Searching crystals of space group F-43m for a given formation energy

We search 11 crystals of space group F-43m for a formation energy of -1.557 eV/atom, allowing 0.060 eV/atom. The candidates are calculated one after another with rev-vdW-DF2, using CP2K 2026.2.

For each candidate the volume per atom is already known from earlier calculations:

```
candidate    volume per atom (Å³)
Li2InRh                     15.69
TaW2Mo                      16.22
Li2CdIr                     15.63
CsRbTlBiCl6                 37.34
Li2GaRh                     13.39
Li2AgSn                     18.14
CsRbYTlCl6                  35.96
HgCdTe2                     36.53
Li2ZnIr                     13.37
MgSc4ZnSe8                  24.58
Li2InAg                     17.85
```

The choice is guided by earlier results for crystals of space group F-43m, in which a larger volume per atom mostly comes with a lower formation energy. Our first choice is Li2InAg, and its formation energy is -0.281 eV/atom. This is too high, so the next candidate should have a larger volume per atom: CsRbYTlCl6, with 35.96 Å³. It gives -2.122 eV/atom. This is too low, so the next candidate should have a smaller volume per atom: MgSc4ZnSe8, with 24.58 Å³. It gives -1.536 eV/atom. This crystal meets the target of -1.557 eV/atom within the tolerance, so it is the one we wanted.